The question addressed here is which of 14 crystals that contain phosphorus reaches an effective electron mass of 0.268 mₑ, allowing a deviation of 0.010 mₑ. Candidates were calculated singly with PBEsol+D3 in SIESTA.

For each candidate, the minimum direct gap has already been calculated. These values are collected below.

| candidate | structure | minimum direct gap (eV) |
|---|---|---|
| KAg2PS4 | I-42m | 1.31 |
| Al3SbAsP | P3m1 | 0.69 |
| Al3In2As3P2 | R3m | 0.97 |
| AlGa4As4P | Cm | 1.08 |
| GaAlP2 | P3m1 | 1.63 |
| Ga6SbAs2P3 | Cm | 0.46 |
| Al6Sb2As3P | Pmm2 | 0.80 |
| SiBPN4 | R3 | 4.42 |
| Al2InP3 | P3m1 | 2.01 |
| GaP | zinc blende | 1.99 |
| Al6PN5 | Cm | 0.67 |
| Ga5Sb4P | I-4 | 0.33 |
| Al2SbP | P3m1 | 0.32 |
| AlTlAsP | R3m | 0.30 |

Among crystals that contain phosphorus, a larger minimum direct gap has in earlier results mostly gone together with a larger effective electron mass, and the search makes use of this.

A first calculation on SiBPN4 yields 1.502 mₑ.

As the result exceeds the target, the search moves to a smaller minimum direct gap. The next candidate, Al3SbAsP (0.69 eV), yields 0.329 mₑ.

Linear estimate from the last two points: target at a minimum direct gap of about 0.50 eV. Closest remaining candidate: Ga6SbAs2P3, at 0.46 eV. Result: 0.063 mₑ.

The next candidate is Al6PN5, selected for its larger minimum direct gap of 0.67 eV, since the previous value was too low. Its result is 0.269 mₑ.

This crystal meets the target within the tolerance and is the one sought.